# Search over biaxial strain in the (0001) plane for the in-plane stress of Ta2NbN3 (P-6)

Target for Ta2NbN3 (P-6): in-plane stress of 3.21 GPa, tolerance 0.70 GPa. The setting varied is biaxial strain in the (0001) plane. Calculations use PBEsol in VASP. We can compute at -1, -0.5, +0.5 and +1 %, and at no setting in between.

At +1 % the result is 6.66 GPa. Current result: too high. Because more stretching needs more tensile stress, +0.5 % is the setting to try next. The run gives 3.40 GPa. That meets the target of 3.21 GPa within tolerance. Search closed after two runs.